### BPS4 (I222): choice of biaxial strain in the (001) plane for a target maximum zone-centre phonon frequency without LO shift

rev-vdW-DF2 calculations in VASP 6.6.1 are used to find the biaxial strain in the (001) plane that gives BPS4 (I222) a maximum zone-centre phonon frequency without LO shift of 693.4 cm⁻¹. A result within 2.0 cm⁻¹ counts as a match. No setting other than 0, +1.2, +2.4 and +3.6 % is open for a run.

The search starts at 0 %. The result there is 713.3 cm⁻¹. The search began at the end of the range. That first value was too high. So the remaining settings all lie on one side. Next comes +1.2 %, which gives 704.4 cm⁻¹.

The next setting comes from a straight line through the last two runs, which gives about +2.7 %. The nearest available choice is +2.4 %. The run there gives 694.3 cm⁻¹. The result meets the target within the tolerance. No further runs are needed.

Runs, in the order performed:

\begin{tabular}{lr}
\hline
strain (\%) & max. phonon at Γ, no LO shift (cm⁻¹) \\
\hline
0 & 713.3 \\
1.2 & 704.4 \\
2.4 & 694.3 \\
\hline
\end{tabular}